Locating the pressure at which ZrWN2 (P4/mmm) attains a given lattice parameter c

Using PBEsol in GPAW, we determined the pressure required for the lattice parameter c of ZrWN2 (P4/mmm) to equal 4.4069 Å within 0.0010 Å. Runs are available at 0, 1.5, 3 and 4.5 GPa and at no other settings.

The first run was performed at 0 GPa and gave 4.4136 Å. The value obtained so far was too high. Since pressure usually shortens the lattice parameters, the next run used 3 GPa, which gave 4.3999 Å. The last two results, joined by a straight line, point to about 1.5 GPa. A calculation at the nearest available setting, 1.5 GPa, gave 4.4066 Å. The result is within the tolerance, and no further runs were needed. In total the search took three runs.